### Picking one of the crystals that contain silicon by its maximum zone-centre phonon frequency without LO shift

Among 10 crystals that contain silicon, which one has a maximum zone-centre phonon frequency without LO shift close to 1067.1 cm⁻¹? We accept anything within 20.0 cm⁻¹. Each run is a PBEsol calculation in the unnamed plane-wave code. First, the known values. Earlier calculations give each candidate's mean nearest-neighbour distance, as listed here.

```
candidate          mean nearest-neighbour distance (Å)
Mo2SiC (P-6m2)                                    2.28
Zr2TaSi2 (P4/mbm)                                 2.58
CoRuSi2 (P4/mmm)                                  2.43
CdCu3SiSnO8 (R3m)                                 1.86
TiPtSiGe (Pmn2_1)                                 2.52
Ti2V2SiGe (P4mm)                                  2.54
TaWSi2Ge2 (Cmmm)                                  2.67
Si7Sn3 (R3m)                                      2.41
HfSi3Ge2N8 (Pm)                                   1.78
Hf2SiGeS2 (P-4m2)                                 2.60
```

Among crystals that contain silicon, earlier results link the two properties. A larger mean nearest-neighbour distance mostly comes with a lower maximum zone-centre phonon frequency without LO shift. That guides the next choice.

The search begins with CdCu3SiSnO8. Its maximum zone-centre phonon frequency without LO shift is 961.6 cm⁻¹. We fell short. So we pick HfSi3Ge2N8, which has a smaller mean nearest-neighbour distance of 1.78 Å. The result is 1053.8 cm⁻¹. This meets 1067.1 cm⁻¹ within the tolerance. So the search has found its crystal.